### Screening crystals of two elements by density

The aim was to find which of 11 crystals of two elements had a density of 18.9 g/cm³, within 0.6 g/cm³. The density was calculated for one candidate at a time with PET-OMat-S in UPET.

Each candidate's mean atomic mass was available in advance and is tabulated here.

```
candidate    structure  mean atomic mass (u)
Ce3Al         P6_3/mmc                   112
CrAu7            Fm-3m                   179
Li3As            Fm-3m                    24
MnRu3           P4/mmm                    90
HfFe2      cubic Laves                    97
Mn4Al3          I4/mmm                    43
V5Si3         P6_3/mcm                    42
TaW7              C2/m                   183
AlIn             Fd-3m                    71
Si5Ge            I-4m2                    36
ZrNi              Cmcm                    75
```

Earlier data on crystals of two elements linked a higher mean atomic mass with a higher density in most cases. This relation, limited to crystals of two elements, directed the search. First, Ce3Al was calculated. Its density came out as 7.2 g/cm³. Below target, so the search moved to a higher mean atomic mass: TaW7 (183 u) gave 18.6 g/cm³. This crystal met the target, so the search stopped here.